Which of 13 crystals that contain aluminium has a formation energy of -1.49 eV/atom, within 0.05 eV/atom? The formation energy is calculated for one candidate at a time with PBEsol in VASP.

Earlier calculations provide the volume per atom for every candidate, as given in the following table.

| candidate | structure | volume per atom (Å³) |
|---|---|---|
| Al3As2P | Imm2 | 22.06 |
| Al5GaSb3As3 | Pm | 25.94 |
| Al2InSbAs2 | P3m1 | 26.68 |
| Al4AsN3 | Amm2 | 13.00 |
| AlIn3N4 | P3m1 | 14.21 |
| YScAl2N4 | R-3m | 10.52 |
| CaAlTlN2 | Cm | 14.41 |
| Al3Ga2AsP4 | Cm | 20.78 |
| AlCuAs2P2 | C2 | 18.52 |
| YScAl2As4 | R-3m | 19.96 |
| AlIn3N4 | R3m | 14.21 |
| Al4O5 | Cmcm | 10.31 |
| YAlN2 | I4_1/amd | 11.71 |

Earlier results for crystals that contain aluminium show that those with a larger volume per atom mostly also have a higher formation energy. This relation guides the choice of the next candidate.

The search starts with Al4AsN3, and the result is -0.87 eV/atom. The value lies above the target. Moving to a smaller volume per atom, the next choice is Al4O5 (volume per atom: 10.31 Å³), with the result -2.65 eV/atom. The straight line through the two most recent results reaches the target near a volume per atom of 12.06 Å³. YAlN2, with 11.71 Å³, is the closest candidate left. Its result is -1.37 eV/atom. From the last two results, a straight line indicates a volume per atom of roughly 11.58 Å³. YScAl2N4, whose volume per atom of 10.52 Å³ is nearest among those left, gives -1.51 eV/atom. This crystal therefore meets the requirement, and the search concludes after four runs.